The following runs, performed with r2SCAN in VASP, seek the strain along [0001] under uniaxial stress that brings the maximum zone-centre phonon frequency without LO shift of ScAl3C3 (P6_3/mmc) to 834.8 cm⁻¹, with a tolerance of 3.0 cm⁻¹. Calculations are available only at the following settings: -1, -0.5, 0, +0.5 and +1 %.

The first run, at +0.5 %, gives 821.6 cm⁻¹. Being too low, this value calls for a second run, since the direction cannot be inferred from one point. At -0.5 % the result is 850.4 cm⁻¹. Linear estimation from the two latest results suggests a setting of about +0.04 %. The nearest one available, 0 %, returns 836.5 cm⁻¹. With this result inside the tolerance, the search is complete after three runs.